Looking through crystals that contain silicon for a set value of effective electron mass

The question: which of 12 crystals that contain silicon has an effective electron mass of 0.496 mₑ, within 0.030 mₑ? We calculate the effective electron mass with PBEsol in VASP, one candidate at a time.

We start from known values. Earlier calculations give the following minimum direct gaps:

```
candidate          minimum direct gap (eV)
CaCu2SiSeS3 (Cm)                     1.705
CdSiAs2 (I-42d)                      0.581
Os2Si3 (Pbcn)                        0.840
HfSi3O8 (P3m1)                       4.596
ZrHfSi2O8 (Amm2)                     3.087
TiSi2GeO8 (Pm)                       1.349
HfSi2GeO8 (I-4m2)                    1.613
SiS2 (I-42d)                         3.005
MgSiO3 (R32)                         5.280
CdSi2SnO6 (C2/c)                     3.150
Si4Ge (R3m)                          1.221
SiO2 (P6_222)                        5.718
```

Earlier results give a guide for crystals that contain silicon: when the minimum direct gap is larger, the effective electron mass is mostly larger as well. First up is HfSi3O8, with an effective electron mass of 0.665 mₑ. That is too high, so next we take a crystal with a smaller minimum direct gap: CdSi2SnO6, whose minimum direct gap is 3.150 eV. It gives 1.984 mₑ. CdSi2SnO6 does not follow the rule of thumb, as its result lies further from the target. So the minimum direct gap alone does not settle it, and we continue. Since the result is above the target, we pick CdSiAs2, with a smaller minimum direct gap of 0.581 eV. Result: 0.050 mₑ. A straight line through the last two results puts the target at a minimum direct gap of about 1.173 eV. Of those left, Si4Ge comes nearest (1.221 eV), and it gives 0.267 mₑ. Drawing a straight line through the two latest results, we expect the target near a minimum direct gap of 1.896 eV. We take CaCu2SiSeS3 (1.705 eV) and get 0.301 mₑ. That is too low, so next we take a crystal with a larger minimum direct gap: SiS2, whose minimum direct gap is 3.005 eV. It gives 0.490 mₑ. This crystal meets the target, and we stop after six runs.